The search concerns 9 crystals of space group P3m1. The aim is to find one with a minimum optical phonon frequency of 29.7 cm⁻¹ ± 2.0 cm⁻¹, calculating the candidates one at a time with PBEsol in the unnamed code.

For each candidate, the bulk modulus is already available from previous calculations.

\begin{tabular}{lr}
\hline
candidate & bulk modulus (GPa) \\
\hline
Hf2VCN2 & 268.89 \\
AlCuAgIr & 170.81 \\
Al5GaAs3N3 & 102.69 \\
InSbAsN & 72.41 \\
MgZn5Se2S4 & 69.35 \\
Hg3Te2S & 45.26 \\
Mg3TeSeS & 45.06 \\
Ga2In4As3P3 & 63.67 \\
AlGa5As5P & 72.05 \\
\hline
\end{tabular}

Earlier results for crystals of space group P3m1 show that those with a higher bulk modulus mostly have a higher minimum optical phonon frequency. This guides the choice.

1. The first candidate is AlGa5As5P. Its minimum optical phonon frequency comes out as 37.8 cm⁻¹.
2. A value above the target calls for a lower bulk modulus. The choice is Hg3Te2S, whose bulk modulus is 45.26 GPa, and its result is 17.0 cm⁻¹.
3. The last two results, taken on a straight line, point to a bulk modulus near 61.62 GPa. The next candidate is therefore Ga2In4As3P3, at 63.67 GPa, which gives 30.8 cm⁻¹.

This crystal is the one sought, and the search ends.